To find, among 14 bismuth-doped crystals, the one with a change in volume per atom of 1.0 %, within 0.2 %, I calculated the candidates one by one using PBEsol in the unnamed plane-wave code. The following table gives the distance to the site's neighbours of all the candidates, as found in earlier calculations.

```
candidate,crystal structure,defect,mean distance to neighbours (Å)
HfC,rock salt,"Bi-doped, cell of 32 atoms",2.4113
ZrHfTi2S8,Pm,"Bi-doped, cell of 24 atoms",2.7436
SrSiO3,cubic perovskite,"Bi-doped, cell of 40 atoms",2.5789
BeS,zinc blende,"Bi-doped, cell of 54 atoms",2.3814
Al3In4Sb7,Cm,"Bi-doped, cell of 42 atoms",2.8568
Pb3SeS2,I4/mmm,"Bi-doped, cell of 30 atoms",3.0946
Co2CuS4,spinel,"Bi-doped, cell of 28 atoms",2.5538
Sr4SnO6,R-3c,"Bi-doped, cell of 44 atoms",2.2467
SiSn,R3m,"Bi-doped, cell of 32 atoms",2.8687
CdSbS2Br,C2/m,"Bi-doped, cell of 30 atoms",2.8312
Si3GeC2,Cmc2_1,"Bi-doped, cell of 24 atoms",2.6881
Ca3SnO,Pm-3m,"Bi-doped, cell of 40 atoms",3.4180
MnCd3Te4,Pmm2,"Bi-doped, cell of 32 atoms",2.8011
LuSc2F9,Cmmm,"Bi-doped, cell of 24 atoms",2.2277
```

Since earlier results for bismuth-doped crystals show that a larger distance to the site's neighbours mostly comes with a smaller change in volume per atom, I let this guide the choice. To begin with I took Bi-doped CdSbS2Br, which gave 3.1 %. Being too high, the result pointed to a crystal with a larger distance to the site's neighbours. That was Bi-doped Pb3SeS2, at 3.0946 Å, with a result of 1.1 %. That makes this crystal the one being looked for, and the search stops here.